Using PBEsol in Quantum ESPRESSO, we calculate the maximum zone-centre phonon frequency without LO shift of 9 crystals of space group P4/mbm one by one until one reaches 1320.9 cm⁻¹ within 50.0 cm⁻¹.

We start from the mean atomic mass, which the table gives for each candidate.

```
candidate  mean atomic mass (u)
LiTaO3                     47.2
Zr2WSi2                    84.5
ScB2C2                     18.1
LaB2C2                     36.9
Cs2ClF                     80.1
BaSe3                      93.6
Zr2TaSi2                   83.9
YB2C2                      26.9
Zr2NbSi2                   66.3
```

The choice follows a trend in earlier results for crystals of space group P4/mbm: a higher mean atomic mass usually comes with a lower maximum zone-centre phonon frequency without LO shift.

For ScB2C2, the first candidate, we obtain a maximum zone-centre phonon frequency without LO shift of 1426.1 cm⁻¹.

Since the value lies above the target, we choose a higher mean atomic mass and calculate YB2C2 (26.9 u), which gives 1358.4 cm⁻¹.

This crystal meets 1320.9 cm⁻¹, and the search concludes.